Using PBE+D3(BJ) in VASP, runs at several settings of the pressure are made until the mean nearest-neighbour distance of ZrHfS4 (P-3m1) lies within 0.001 Å of 2.536 Å. The available settings are limited to 0, 1, 2 and 4 GPa.

A first calculation at 0 GPa gives 2.546 Å. So far the value is too high. The next setting, 2 GPa, is chosen on the side indicated by the fact that pressure usually brings the atoms closer together, and it gives 2.534 Å. The runs at 0 GPa and 2 GPa lie on either side of the target. At 1 GPa, between them, the value is 2.540 Å. Between the adjacent settings 1 GPa and 2 GPa the result crosses 2.536 Å, but neither run is within the tolerance. Of the two, 2 GPa comes closest with 2.534 Å. Interpolating linearly, the target would be reached near 1.7 GPa.